Locating a target minimum optical phonon frequency among crystals that contain aluminium

Among 8 crystals that contain aluminium, one with a minimum optical phonon frequency of 84.5 cm⁻¹, within 1.0 cm⁻¹, is sought. Candidates are calculated one at a time with PET-OMAD-S+D3(BJ) in UPET. The following table gives, for each candidate, the volume per atom obtained in earlier calculations.

| candidate | volume per atom (Å³) |
|---|---|
| Al5InP6 (Cm) | 20.7 |
| Al2GaSb2As (I-4m2) | 25.9 |
| Y2Al2Ga3N7 (R3m) | 10.2 |
| Al4GaP5 (Imm2) | 19.9 |
| InAlSb2 (P3m1) | 30.6 |
| AlInSbP (Pmm2) | 26.1 |
| Sc2AlIn2N5 (R3m) | 10.9 |
| AlGa7As5P3 (Cm) | 21.1 |

Among crystals that contain aluminium, a larger volume per atom has mostly come with a lower minimum optical phonon frequency in earlier results, which guides the selection. The calculation for Al5InP6, taken first, yields 72.2 cm⁻¹. Since the result is too low, Al4GaP5 is taken next, with its smaller volume per atom of 19.9 Å³. It gives 84.9 cm⁻¹. This crystal matches the target, and the search ends here.